Here are 13 crystals that contain magnesium. We want one whose effective hole mass comes to 1.04 mₑ, within 0.04 mₑ. Candidates are calculated one after another with r2SCAN in VASP 6.6.1. A separate method, PBEsol, was used to relax the structures first. The minimum direct gap of every candidate is known from previous calculations. Here they are.

```
candidate            minimum direct gap (eV)
Mg4ZnCdO6 (P-3m1)                        2.8
MgO (wurtzite)                           4.1
Mg3CdO4 (Cm)                             2.1
MgZnAl4O8 (F-43m)                        5.2
Mg2Te3O8 (C2/c)                          3.9
NaMgHBr2 (Pmmm)                          4.7
MgSc2O4 (spinel)                         4.5
Na2Mg2CS (P4mm)                          1.3
MgZn2CdO4 (Amm2)                         1.1
Mg4TeSe3 (P3m1)                          2.3
Mg2SiSnN4 (I-4)                          3.0
Mg2Zn4Te3Se3 (P3m1)                      1.2
MgCd2Se3 (P3m1)                          1.6
```

In earlier results for crystals that contain magnesium, those with a larger minimum direct gap mostly had a larger effective hole mass. This rule shapes which candidate comes next.

The first candidate is Mg3CdO4. Its effective hole mass comes out at 2.32 mₑ. This is above the target. A candidate with a smaller minimum direct gap should help, and MgZn2CdO4 has one, at 1.1 eV. Its result is 0.67 mₑ. Following a straight line through the last two points leads to a minimum direct gap of about 1.3 eV. Among the remaining crystals, Na2Mg2CS is closest, at 1.3 eV. It yields 1.02 mₑ. The result falls within the tolerance. This is the crystal the search set out to find.